Among 8 crystals of four elements, one with an effective hole mass of 2.270 mₑ within 0.080 mₑ is searched for. Each candidate is calculated in turn with optB88-vdW using VASP 6.6.1. The calculations were based on structures previously relaxed with PBE.

Values of minimum direct gap already calculated for the candidates are collected in the following table.

| candidate | structure | minimum direct gap (eV) |
|---|---|---|
| ZrSnPb2O6 | Pmm2 | 2.253 |
| Li2WSnO6 | R3 | 2.814 |
| Be2CdHgSe4 | P3m1 | 0.534 |
| Li2HfWO6 | R3 | 3.133 |
| Li2TiWO6 | R3 | 2.994 |
| Ca2TiSnO6 | P4/mmm | 2.398 |
| Li2ZrWO6 | R3 | 3.187 |
| Be2CdHgTe4 | P3m1 | 0.681 |

Earlier results for crystals of four elements show that those with a larger minimum direct gap mostly have a larger effective hole mass. This is used to guide the choice of candidates.

The search starts with Li2TiWO6, for which 1.942 mₑ is obtained. Too low. A larger minimum direct gap is chosen next, that of Li2ZrWO6 (3.187 eV), which yields 2.250 mₑ. The search among the crystals ends here, since this one fulfils the condition.